For Sn2SeS3 (P3m1), the biaxial strain in the (0001) plane that gives a density of 4.88 g/cm³, within 0.01 g/cm³, is sought with PBE+D3(BJ) calculations in VASP. Runs can be made at -3.6, -2.4, -1.2 and 0 % and at no other settings.

The first run, at -1.2 %, gives 4.96 g/cm³. It is known that stretching a crystal usually lowers its density. With the current value too high, the next setting is 0 %, giving 4.88 g/cm³. That is close enough to 4.88 g/cm³, within tolerance, so no further run is made.